The question is which of 12 crystals of space group R-3m reaches an elastic constant C33 of 85 GPa, within 20 GPa. I compute the candidates one by one with optB88-vdW in SIESTA. For each candidate, the volume per atom is available from earlier calculations:

| candidate | volume per atom (Å³) |
|---|---|
| ZnGeN2 | 10.00 |
| HgCl2 | 26.38 |
| Cd | 22.30 |
| FeCl2 | 20.97 |
| YGaN2 | 12.34 |
| BaSrF4 | 17.87 |
| CoCl2 | 20.50 |
| Mg3ZnO4 | 9.74 |
| SrPbF4 | 16.76 |
| ZnSiN2 | 8.91 |
| CdCl2 | 25.06 |
| Sr2NF | 18.90 |

In earlier results for crystals of space group R-3m, the elastic constant C33 mostly falls as the volume per atom rises, so a larger volume per atom points to a lower elastic constant C33. I picked candidates on that basis.

The first candidate is YGaN2, with an elastic constant C33 of 330 GPa. That is too high, so I take a crystal with a larger volume per atom next: FeCl2, with 20.97 Å³. It gives 37 GPa. A linear estimate gives a volume per atom of about 19.56 Å³. The nearest remaining candidate is Sr2NF with 18.90 Å³, and its result is 93 GPa. This crystal meets the target of 85 GPa, which ends the search.